At which pressure does the mean nearest-neighbour distance of Cr5Te8 (P-3m1) reach 2.714 Å, within 0.001 Å? We answered this with calculations using PBE in VASP. Calculations are available only at 0, 0.5, 1 and 2 GPa, so the answer is limited to these settings.

At 0 GPa, the starting point, the result is 2.729 Å.

The value so far is too high, and since pressure usually brings the atoms closer together, the next run moved to 0.5 GPa, which gave 2.723 Å.

From a straight line through the two latest points, the target should lie at about 1.25 GPa. The closest setting, 1 GPa, gives 2.714 Å.

With this the target of 2.714 Å is met within the tolerance, and the search is complete.